Among 11 crystals that contain nitrogen, we look for one with a bulk modulus of 265 GPa, within 6 GPa. Each candidate is calculated in turn, using PET-MAD-S 1.6 in UPET 0.3.1. Earlier calculations give the following values of volume per atom for the candidates.

| candidate | volume per atom (Å³) |
|---|---|
| Al4PN3 (P3m1) | 12.399 |
| YSc2In2N5 (Imm2) | 12.532 |
| ZnCN2 (R-3m) | 10.553 |
| Sc4InN5 (R-3m) | 11.511 |
| B3AsPN (P3m1) | 10.456 |
| Ti2MoCN2 (P3m1) | 9.915 |
| In5Sb2AsN2 (C2) | 24.280 |
| NaHfCuN2 (P-4m2) | 15.531 |
| Si3Ge2SnN8 (Pm) | 11.882 |
| Li8PH2N (I-4) | 12.072 |
| ZrHf3N4 (I4/mmm) | 11.760 |

For crystals that contain nitrogen, previous results suggest that the bulk modulus is mostly lower where the volume per atom is larger. The choice is guided by this.

The search begins with Si3Ge2SnN8, which gives 173 GPa. Too low. The next candidate, Ti2MoCN2, has a smaller volume per atom (9.915 Å³) and gives 269 GPa. This result is within the tolerance of the target value, so the search stops, having needed two runs.